### A search of films with (10-10) faces that contain aluminium for a specified work function

Among 16 films with (10-10) faces that contain aluminium, one is sought whose work function equals 3.706 eV within 0.040 eV. The candidates are calculated one after the other with PBE in VASP. The values of mean nearest-neighbour distance from earlier calculations are collected in the following table.

```
candidate           crystal structure                     film  mean nearest-neighbour distance (Å)
YAlNi(10-10)                    P-62m                   18.1 Å                               2.6612
MgAl(10-10)                      R-3m                    9.6 Å                               2.8677
AlNi(10-10)                      R-3m                    3.9 Å                               2.3997
AlCu(10-10)                      R-3m                    6.4 Å                               2.5082
Al2Ni(10-10)                        –   7 Å, Ni at the surface                               2.5130
Al3Ni2(10-10)                   P-3m1                    3.5 Å                               2.3978
Ti2AlC(10-10)                P6_3/mmc                    5.3 Å                               2.2327
Al6Co2CuIr3(10-10)              P-3m1                   10.9 Å                               2.4937
Al(10-10)                           –   7 Å, Al at the surface                               2.8312
Hf4AlSi3(10-10)                     –  13 Å, Al at the surface                               2.6992
Al2Co(10-10)                    P-3m1                    7.1 Å                               2.5307
Al2Ru(10-10)                        –   7 Å, Ru at the surface                               2.5658
Al2InN3(10-10)                  P-3m1                   10.5 Å                               1.9675
Al2PN(10-10)                     R-3m                    5.5 Å                               1.9618
TaAl(10-10)                      R-3m                    6.7 Å                               2.7750
AlCo2Si2(10-10)                 P-3m1                   10.2 Å                               2.2804
```

Among films with (10-10) faces that contain aluminium, the work function has in earlier results mostly fallen as the mean nearest-neighbour distance rises, and the search is guided accordingly. The first candidate is AlCu(10-10), whose work function comes out as 4.308 eV. The result lies above the target. The next choice is therefore MgAl(10-10), whose mean nearest-neighbour distance of 2.8677 Å is larger. Its result is 3.689 eV. This lies within the tolerance, and the crystal is accordingly the one sought.